At what share of P replaced by As does the band gap of P3N5 (Imm2) reach 1.895 eV, within 0.070 eV? We answer this with PBEsol calculations in VASP 6.6.1. Keep the available settings in mind. They are 0, 33.3, 66.7 and 100 %, and nothing in between.

At 33.3 %, the first run gives 2.431 eV.

That is too high. One run does not tell us which way to go, so we try a second setting, 66.7 %. It gives 1.885 eV.

That is within the tolerance, so the search stops here.

To hit exactly 1.895 eV, interpolation between the runs suggests about 66.1 %.